# Target volume per atom of Al2O3 (R-3c): scan over strain along [1-100] under uniaxial stress

We searched for the strain along [1-100] under uniaxial stress that brought the volume per atom of Al2O3 (R-3c) to 8.820 Å³, within 0.010 Å³, using PET-OMat-S calculations in UPET. The available settings were -1.5, 0, +1.5 and +3 %, and no runs were made at other values.

A first run was made at 0 %. It gave 8.752 Å³.
The next setting followed from physics: stretching a crystal usually gives it more volume. As the value was too low, we ran +1.5 %, which gave 8.822 Å³.
This was within the tolerance, and the search ended there.